### Screening crystals that contain strontium by Young's modulus

In this exercise, the Young's modulus of 13 crystals that contain strontium is calculated one candidate at a time, using PET-MAD-S 1.6 in UPET, until one comes within 2.0 GPa of 92.6 GPa. The table below lists the mean nearest-neighbour distance of every candidate, taken from earlier calculations.

```
candidate	structure	mean nearest-neighbour distance (Å)
Sr3CdF8	Pm-3m	2.416
Sr2ZnPt	R3m	2.889
SrAgHSe	P4/nmm	2.645
SrMg2Al	P4/mmm	3.136
Sr2ZnH6	I4/mmm	2.065
BaSrF4	R-3m	2.539
SrPbF4	R-3m	2.522
Sr6SiSN2	P4/mmm	2.732
BaSrF4	P4/mmm	2.561
BaSrMg4As4	P-3m1	2.809
Ba3SrSi4N8	Cm	1.983
Sr2Ag2SbAs	P-6m2	2.924
SrAgSeCl	P4/nmm	2.857
```

In earlier results for crystals that contain strontium, crystals with a larger mean nearest-neighbour distance have usually had a lower Young's modulus. The search makes use of this trend.

For Sr3CdF8, the first candidate, the calculated Young's modulus is 83.9 GPa. The value lies below the target, and the next choice is therefore Sr2ZnH6, with a smaller mean nearest-neighbour distance of 2.065 Å. Its result is 65.6 GPa. Contrary to the rule of thumb, Sr2ZnH6 takes us further from the target. Clearly the mean nearest-neighbour distance does not decide everything, but we carry on. To bring the value up, we pick a crystal with a smaller mean nearest-neighbour distance: Ba3SrSi4N8, at 1.983 Å. This gives 92.6 GPa. This crystal meets the requirement, so no further candidates need to be checked.